At which pressure does the minimum direct gap of AlGaB2N4 (R3m) reach 5.10 eV, within 0.01 eV? Calculations with HSE06 in VASP answer this question. All calculations use structures relaxed beforehand with r2SCAN. Runs are restricted to 0, 3, 6 and 9 GPa, and no intermediate settings can be computed.

With the first setting, 0 GPa, the value is 5.04 eV.

A value that is too low, from a first run at an extreme setting, leaves settings on one side only. Next in line was 6 GPa, which gave 5.15 eV.

Drawing a straight line through the last two results puts the target near 3.3 GPa, so the next run is at 3 GPa. It gives 5.10 eV.

That is close enough to 5.10 eV, so the search stops after three runs.